## Picking one crystal from crystals that contain tin by its formation energy

Using PET-OMat-S in UPET 0.3.1, candidates from 15 crystals that contain tin are calculated in turn to find a formation energy of 0.2510 eV/atom, within 0.0200 eV/atom.

The candidates, with mean nearest-neighbour distance as known from earlier calculations:

```
candidate          mean nearest-neighbour distance (Å)
SiGe3Sn3C (R3m)                                  2.279
Si6Ge7Sn2C (P3m1)                                2.366
Si6GeSn (R3m)                                    2.420
Ag2PdSn (Pmmn)                                   2.846
SiGe4Sn (P3m1)                                   2.493
GeSn (Imm2)                                      2.607
Ni3Ag2Sn2 (C2/m)                                 2.582
ZnSn (Pbca)                                      2.701
FeCo2Sn (Heusler)                                2.593
CuAuSn2 (P-3m1)                                  2.725
In4Cu3Sn (P4mm)                                  2.895
MgCo6Sn6 (P6/mmm)                                2.650
Si3Sn2Pb2C3 (R3m)                                2.297
Sn2Pb3S7 (I4/mmm)                                2.627
Ge4SnC (Cm)                                      2.289
```

The choice follows earlier results for crystals that contain tin: those with a larger mean nearest-neighbour distance mostly have a lower formation energy.

First candidate: SiGe4Sn, with a formation energy of 0.0599 eV/atom. That is below the target, so the next candidate should have a smaller mean nearest-neighbour distance: Si3Sn2Pb2C3, whose mean nearest-neighbour distance is 2.297 Å. It gives 0.3702 eV/atom. The last two results give a linear estimate of about 2.372 Å for the mean nearest-neighbour distance. Among the remaining crystals Si6Ge7Sn2C is closest, at 2.366 Å. It gives 0.2427 eV/atom. That matches the target of 0.2510 eV/atom within the tolerance. Search done after three runs.